At which pressure does Al2CoRu (Heusler) reach a volume per atom of 12.4 Å³, within 0.1 Å³? We answer that by running PBE calculations in VASP. We can only run it at 0, 5, 10, 15 and 20 GPa, so those are the settings to pick from.

The first run, at 0 GPa, gives 12.6 Å³. We know that pressure lowers the volume per atom. With the current value too high, the sensible next step is 10 GPa, and that gives 12.0 Å³. From a straight line through the last two runs, the target should be around 3.3 GPa. We run at 5 GPa, the nearest available setting, and get 12.3 Å³. So we're within the tolerance, and that ends the search.